I searched for the biaxial strain in the (001) plane at which the isotopically pure lattice thermal conductivity at 300 K of KMgF3 (cubic perovskite) is 5.7 W/(m K), give or take 0.1 W/(m K), using PBEsol in GPAW. Keep in mind that the calculations can only be done at 0, +0.8, +1.6 and +2.4 %.

The run at 0 % came first, with 6.1 W/(m K).

After the first result came back too high at an end of the range, the search could only go one way. +0.8 % was next in line and returned 5.7 W/(m K).

That was close enough, so the search ended after two runs.